The question addressed here is what biaxial strain in the (11-20) plane gives Ti3NbCo8 (R3m) a strain normal to the plane of -1.068 %, within 0.200 %. It is answered by a sequence of PBEsol calculations in VASP. Calculations are available only at the following settings: -3, -1.5, +1.5 and +3 %.

The initial setting is -1.5 %, and the corresponding result is 1.089 %.

So far the result is too high. It is known that a crystal that is stretched in a plane usually gets thinner across it. The search therefore moves to +1.5 %, which yields -1.093 %.

This is close enough to the target of -1.068 % to satisfy the tolerance. The search therefore ends, having required two runs.

An interpolation between the calculated points places the exact value of -1.068 % at roughly +1.47 %.